The aim is to find, among 14 crystals of four elements, one with a band gap of 3.71 eV to within 0.20 eV. Each candidate is calculated in turn with mBJ in VASP. Structures used here come from earlier relaxations with HSE06.

The table below lists the mean atomic mass of each candidate, which is already known:

| candidate | structure | mean atomic mass (u) |
|---|---|---|
| Rb2KNb3O9 | P3m1 | 42.18 |
| Mg3ZnSe2S2 | Cmm2 | 45.04 |
| In2CuAgS4 | I-4 | 66.16 |
| MgZnC2N4 | I2_12_12_1 | 21.22 |
| Be2Cd3Se4S | I-4m2 | 70.32 |
| Sr2NbAlO6 | P4/mmm | 39.11 |
| YBiSeO2 | Cmcm | 81.77 |
| ZnCu2GeSe4 | I-4 | 72.62 |
| ZrMnIrSi | F-43m | 91.62 |
| Ba2LaTaO6 | C2/m | 69.05 |
| BaCaSn2O6 | P4/mmm | 51.08 |
| SrCaSn2O6 | P4/mmm | 46.11 |
| LaY2Al3O9 | Cm | 36.11 |
| Li8SiSnO8 | Amm2 | 18.35 |

For crystals of four elements, earlier results link a higher mean atomic mass to a smaller band gap in most cases. Candidates are picked with this in mind.

We begin with SrCaSn2O6, which gives 3.13 eV. Since the value is below the target, we turn to Sr2NbAlO6, with a lower mean atomic mass of 39.11 u. It returns 1.42 eV. Against the rule of thumb, Sr2NbAlO6 took the value further from the target. The mean atomic mass alone does not decide the outcome, and we go on. To raise the value, the next candidate has a lower mean atomic mass. This is Li8SiSnO8 at 18.35 u, giving 5.35 eV. A straight line through the last two results puts the target at a mean atomic mass of about 27.01 u. Of the remaining candidates, MgZnC2N4 comes nearest (21.22 u), and it gives 5.55 eV. The result for MgZnC2N4 moved away from the target, against the rule of thumb, so the mean atomic mass is not all that counts. The search continues. To bring the value down, the next candidate has a higher mean atomic mass. This is LaY2Al3O9 at 36.11 u, giving 3.58 eV. This crystal falls within the tolerance and is therefore the match. The search took five runs.